The question for Bi (diamond) is at which volume per atom its pressure reaches -0.8 GPa, within 0.3 GPa. I am answering it with BLYP calculations in the unnamed plane-wave code. I can only run calculations at the following settings: 45.347, 51.531, 53.592, 55.653 and 57.714 Å³.

My first calculation was at 51.531 Å³. The result is 0.0 GPa. The value so far was too high. Since a smaller volume means a higher pressure, I moved to 53.592 Å³, on the side this points to, and obtained -0.9 GPa. With that, the target of -0.8 GPa is met within the tolerance, after two runs in total.